I looked for a crystal among 8 crystals of space group Immm with a maximum atomic spin moment of 1.78 μB, give or take 0.08 μB. Each candidate was calculated in turn with PBEsol in FLEUR. All structures come from an earlier relaxation with PBE.

The table below gives the density of states near the Fermi level of each candidate, taken from earlier calculations.

```
candidate  DOS within 0.2 eV of the Fermi level (states/eV per atom)
Mn2Ru3                                                           1.2
MnFeCo2                                                          1.1
Mn2Pt                                                            1.0
Mn2Fe3                                                           1.8
Co4Pd                                                            1.1
Ni4Pd                                                            1.7
Ni2Pd                                                            1.7
Ni2Pt                                                            1.5
```

For crystals of space group Immm, earlier results point to a pattern: a higher density of states near the Fermi level usually comes with a smaller maximum atomic spin moment. That is what I went by here.

1. I began with Ni2Pt and got 0.74 μB.
2. That is too low, so next is a crystal with a lower density of states near the Fermi level: Mn2Ru3, with 1.2 states/eV per atom. It gives 1.70 μB.

That matches the target of 1.78 μB within the tolerance, so this crystal is the one, found after two runs.